Search among crystals of space group C2 that contain oxygen for a target transverse speed of sound

Which of 12 crystals of space group C2 that contain oxygen has a transverse speed of sound of 3.5 km/s, within 0.1 km/s? Candidates are calculated one by one, using PET-OMat-S in UPET.

Known values of mean atomic mass for the candidates are as follows.

| candidate | mean atomic mass (u) |
|---|---|
| Zr2HfO6 | 51 |
| Ti3GeO8 | 29 |
| Na2HfWO6 | 50 |
| ZrSiO4 | 31 |
| Li8V2SbAsO12 | 23 |
| WSiGe2O8 | 40 |
| HfV2O6 | 42 |
| Nb2ZnCdO7 | 43 |
| Si3GeO8 | 24 |
| Hf3GeO8 | 61 |
| HfAg2WO6 | 67 |
| HfSiGe2O8 | 40 |

The selection draws on earlier results for crystals of space group C2 that contain oxygen, in which a higher mean atomic mass has mostly been accompanied by a lower transverse speed of sound.

The first calculation, for HfV2O6, yields 1.6 km/s. The value falls short of the target. We therefore moved to Li8V2SbAsO12, whose mean atomic mass is lower at 23 u, and obtained 3.5 km/s. The result lies within tolerance of the target of 3.5 km/s, so the search closes with this crystal.